The strain normal to the plane of Al2Ga3SbAs4 (R3m) is to reach 0.9 %, within 0.1 %, by a suitable choice of biaxial strain in the (0001) plane. Calculations with PBEsol in VASP 6.6.1 find it. Runs are possible only at -1.6, -0.8, +0.8 and +1.6 %.

Run 1, at +0.8 %, gives -0.4 %.
With the value too low and given that a crystal that is stretched in a plane usually gets thinner across it, the search moves to -0.8 %. Result: 0.4 %.
Drawing a straight line through the last two points puts the target near -1.80 %. We run the nearest setting, -1.6 %, and get 0.8 %.
This matches 0.9 % within the tolerance, which ends the search.